The question here is at which biaxial strain in the (0001) plane the mean nearest-neighbour distance of Ti (hcp) reaches 2.8819 Å, within 0.0005 Å. Calculations with MACE-MPA-0 in MACE 0.3.16 answer it. Keep in mind that we can only run the calculations at -1, -0.5, 0, +0.5 and +1 %, so the answer has to be one of those settings.

Starting at 0 %, the value is 2.8852 Å.

The value is too high, but a single run cannot show which way the setting should change. A second run at +0.5 % gives 2.8819 Å.

Since this is within the tolerance, the search is finished, with two runs in total.